Pressure as a control parameter for the lattice parameter a of AsCl3 (R-3)

The pressure at which the lattice parameter a of AsCl3 (R-3) reaches 6.777 Å, within 0.030 Å, was determined from vdW-DF calculations performed with SIESTA. No runs are possible at settings other than 0, 1.5, 3 and 6 GPa.

At 6 GPa, a value of 6.188 Å was obtained. The value obtained so far was too low. Since pressure usually shortens the lattice parameters, the search moved to 1.5 GPa, which gave 6.485 Å. The result moved toward the target without reaching it. A run at 0 GPa, further in the same direction, gave 6.787 Å. The target of 6.777 Å is thus met within the tolerance, and the search was concluded after three runs.